In this section I look for the pressure that brings the minimum direct gap of PbSb2O6 (P-31m) to 3.59 eV, within 0.01 eV, with calculations done in GPAW at the HSE06@PBE level. All calculations were done on structures that had previously been relaxed with r2SCAN. Only the settings 0, 2.5, 5 and 7.5 GPa were available for the runs.

Starting at 0 GPa, the calculation returns 3.64 eV.

Run one used an end setting and came out too high. That leaves settings on one side only. Next is 2.5 GPa, which gives 3.59 eV.

Since this result lies within the tolerance, the search was complete after two runs.